### Finding a crystal with a set ionisation energy among films with (0001) faces

Which of these 9 films with (0001) faces has an ionisation energy of 5.550 eV, within 0.080 eV? To answer that, the candidates were calculated one at a time with PBEsol in Quantum ESPRESSO. The crystal structures themselves had been relaxed beforehand with a different method, PBE. Here is the band gap of each candidate, taken from earlier calculations:

```
candidate,crystal structure,film,band gap (eV)
MgO(0001),P6_3/mmc,10.6 Å,3.27
MgSiO3(0001),R-3,9.1 Å,4.08
In2O3(0001),R-3c,9.8 Å,1.28
Ge15As2N18(0001),–,"8 Å, As at the surface",0.89
Ge15Sb2N18(0001),–,"8 Å, Sb at the surface",0.70
Si(0001),P6_3/mmc,"12.7 Å, H-capped",0.65
Si3N4(0001),P6_3/m,7.3 Å,1.86
SnO2(0001),P3_121,12.8 Å,1.42
K3P(0001),P6_3/mmc,15.2 Å,0.24
```

A helpful pattern from earlier work on films with (0001) faces is that those with a larger band gap mostly have a higher ionisation energy. We can use that to decide which candidate to try.

The search begins with Si(0001). Its ionisation energy is 4.530 eV.

Too low, so the next choice is a crystal whose band gap is larger. That is SnO2(0001), at 1.42 eV, and it comes out at 7.414 eV.

A straight line through the last two results puts the target at a band gap of about 0.92 eV. Of the crystals left, Ge15As2N18(0001) comes nearest (0.89 eV), and it gives 5.554 eV.

That is close enough to 5.550 eV, so the search stops with this crystal.